## Finding the biaxial strain in the (100) plane that gives LaZnPO (P4/nmm) a wanted volume per atom

The task: find the biaxial strain in the (100) plane at which LaZnPO (P4/nmm) has a volume per atom of 18.23 Å³, to within 0.03 Å³. Each run is an r2SCAN calculation in VASP 6.6.1. Keep in mind that runs can be done at -1, -0.5, 0, +0.5 and +1 % and nowhere in between.

A first run at 0 % gives 18.11 Å³. Because stretching a crystal usually gives it more volume, a value that is too low points to +1 %. That run gives 18.38 Å³. Draw a straight line through the last two results: it hits the target near +0.44 %. The nearest setting we can use is +0.5 %, and it gives 18.24 Å³. That is close enough to 18.23 Å³, so we stop.